We have 10 crystals that contain phosphorus and want the one whose volume per atom is 22.28 Å³, within 0.30 Å³. Each candidate gets its own PBEsol calculation in the unnamed code, one after another. Each candidate's mean atomic mass is already available, as listed here:

| candidate | structure | mean atomic mass (u) |
|---|---|---|
| ScAl2Ga3P6 | P3m1 | 41.16 |
| ZnSiP2 | P-4m2 | 38.85 |
| Al3GaIn2P6 | Cm | 47.18 |
| MgCuP | P6_3/mmc | 39.61 |
| Ga10Sb7As2P | Pm | 86.52 |
| Al6Sb3AsP2 | Pmm2 | 55.34 |
| AlGa5As3P3 | Cm | 57.77 |
| GaInAsP | Cm | 72.61 |
| Al5As4P | Cm | 46.56 |
| YP | rock salt | 59.94 |

We lean on earlier results for crystals that contain phosphorus here, which show that those with a higher mean atomic mass mostly also have a larger volume per atom.

1. First up is Ga10Sb7As2P, which gives 26.46 Å³.
2. We're above the target, so we pick YP, whose mean atomic mass of 59.94 u is lower. That gives 21.99 Å³.

This is the one we wanted, and the search ends after two runs.